Which of 16 crystals of space group Pm that contain sulfur has a formation energy of -0.526 eV/atom, within 0.040 eV/atom? We calculate the formation energy one candidate at a time with LDA in SIESTA 5.4.2.

From earlier calculations, the mean nearest-neighbour distance of each candidate is already known:

| candidate | mean nearest-neighbour distance (Å) |
|---|---|
| Sn4SeS7 | 2.59 |
| Al8Te3Se3S2 | 2.44 |
| GeSnSe2S2 | 2.53 |
| TaPtSeS3 | 2.41 |
| ZrTeS2 | 2.51 |
| Mg2ZnCdSO3 | 2.02 |
| Li2H2SO | 1.43 |
| Sn4Te2SeS | 2.82 |
| AlGa3In4Se5S3 | 2.46 |
| In8Te3Se3S2 | 2.64 |
| Sn2Pb2Se3S | 2.78 |
| MgZnCd2S4 | 2.38 |
| Ga8Te3Se3S2 | 2.44 |
| Ge3SnSe3S | 2.56 |
| Ti2W2Te6SeS | 2.59 |
| Zn5HgS6 | 2.33 |

The choice is guided by earlier results for crystals of space group Pm that contain sulfur, where a larger mean nearest-neighbour distance mostly went along with a higher formation energy.

We start with Sn4Te2SeS. Its formation energy comes out as -0.384 eV/atom. The value is above the target. A smaller mean nearest-neighbour distance is therefore sought, and Sn2Pb2Se3S (2.78 Å) is calculated next, giving -0.537 eV/atom. That matches the target within the tolerance. This crystal is the one we were looking for.